## Selection by maximum zone-centre phonon frequency without LO shift within crystals of four elements

Among 16 crystals of four elements, a crystal is sought whose maximum zone-centre phonon frequency without LO shift lies within 100 cm⁻¹ of 1358 cm⁻¹. The maximum zone-centre phonon frequency without LO shift is obtained candidate by candidate from rVV10 calculations in the unnamed plane-wave code.

The candidates and their mean nearest-neighbour distances, as known from earlier calculations, are summarised below.

```
candidate   structure  mean nearest-neighbour distance (Å)
GaB3Sb2N2        Pmm2                                1.709
La2SeCl2F2       R-3m                                2.714
H2SeC4N        P2_1/c                                1.292
TaSnSe2S2       P-3m1                                2.627
VW3Se2S6         P3m1                                2.447
VCuH4O4           P-1                                1.178
TiWTe2S2        P-6m2                                2.637
ZrSnSe2S2        P3m1                                2.659
MgZrGe2O5        P3m1                                2.053
WMoTe2Se2       P-6m2                                2.671
AgCNO            Cmcm                                1.447
ScSbTe2Se         R3m                                2.892
ZrSnTe2S2       P-6m2                                2.834
YPbSbI2         P-6m2                                3.206
AlB3As2N2        Pmm2                                1.639
GeBi3SbTe7       P3m1                                3.106
```

Within crystals of four elements, earlier results suggest that the maximum zone-centre phonon frequency without LO shift is mostly lower where the mean nearest-neighbour distance is larger. The candidates are chosen with this in mind. The first candidate is GeBi3SbTe7, whose maximum zone-centre phonon frequency without LO shift comes out as 151 cm⁻¹. As the value is too low, the search moved to a smaller mean nearest-neighbour distance, taking VW3Se2S6 (2.447 Å). The outcome was 409 cm⁻¹. The last result is too low, so a crystal with a smaller mean nearest-neighbour distance was taken next: GaB3Sb2N2, with a mean nearest-neighbour distance of 1.709 Å. It gave 1336 cm⁻¹. The result matches the target of 1358 cm⁻¹, so this is the crystal that was looked for.